I wanted to find the share of W replaced by Nb at which W2SeS3 (single layer) had a mean nearest-neighbour distance of 2.432 Å, to within 0.003 Å, and ran PBEsol calculations in GPAW 26.7.0 to find it. The calculations could only be run at 0, 25, 50, 75 and 100 %.

Starting at 0 %, I got 2.418 Å. The result from the first run, made at an end setting, was too low. Because no setting existed past that end, the search could only continue in one direction, and 50 % gave 2.432 Å. Since that was close enough to 2.432 Å, no further runs were needed.